## Tuning the density of NbGa3 (I4/mmm) by pressure

Target: a density of 8.690 g/cm³ for NbGa3 (I4/mmm), with a tolerance of 0.040 g/cm³. The setting to vary is the pressure, and the calculations use MACE-MPA-0 in MACE. The settings available for the runs are 0, 5, 10 and 15 GPa, and no others.

We start at 0 GPa and get 7.950 g/cm³. The value so far is too low. Since pressure raises the density, we move to 10 GPa, which gives 8.459 g/cm³. The linear estimate from the last two runs puts the target near 14.5 GPa. We run at 15 GPa, the closest setting available, and get 8.672 g/cm³. The result matches the target within the tolerance, so we stop here.